Biaxial strain in its plane needed for a chosen electron affinity in WMoSe2S2 (single layer)

We looked for the biaxial strain in its plane at which the electron affinity of WMoSe2S2 (single layer) comes to 3.817 eV, allowing a tolerance of 0.010 eV. Each run used HSE06@PBE in GPAW. Structures were relaxed with PBE first, and the properties were then calculated on those fixed structures with a different method. Calculations are available only at the following settings: 0, +0.75, +1.5 and +2.25 %.

The first run, at 0 %, gives 3.628 eV.

The first run sat at one end of the available settings and its value came out too low. That leaves only the settings on one side, so the next run uses +0.75 %, which gives 3.720 eV.

A straight-line estimate through the last two runs lands at about +1.54 %. Since +1.5 % is the nearest available setting, that was run next, giving 3.822 eV.

The search is finished: the result lies within the tolerance, reached in three runs.

The following table gathers the runs described above, listed in the sequence in which they were made.

```json
[
  {"strain (%)": 0, "electron affinity (eV)": 3.628},
  {"strain (%)": 0.75, "electron affinity (eV)": 3.720},
  {"strain (%)": 1.5, "electron affinity (eV)": 3.822}
]
```